Of 9 crystals of space group Pm that contain nitrogen, which reaches a minimum direct gap of 2.415 eV, within 0.090 eV? Calculations with HSE06@PBE in GPAW answer this, one candidate at a time. All calculations used structures relaxed earlier with PBE.

The candidates and their known mean atomic mass are as follows.

| candidate | mean atomic mass (u) |
|---|---|
| Al2GaBN4 | 24 |
| HfSi2Ge3N8 | 40 |
| SiGePbN4 | 52 |
| Hf3Ge3N8 | 62 |
| HfGe2N4 | 54 |
| Sn2CN4 | 44 |
| Hf3Si3N8 | 52 |
| HfSn2N4 | 67 |
| HfSi2N4 | 42 |

Earlier results for crystals of space group Pm that contain nitrogen show that a higher mean atomic mass mostly goes with a smaller minimum direct gap. This guides the choice of candidates. The search starts with HfSn2N4, which gives 1.657 eV. The result lies below the target, so Hf3Ge3N8 is tried next, as its mean atomic mass is lower (62 u). It gives 2.358 eV. This meets the target within the tolerance, so the search ends here with this crystal.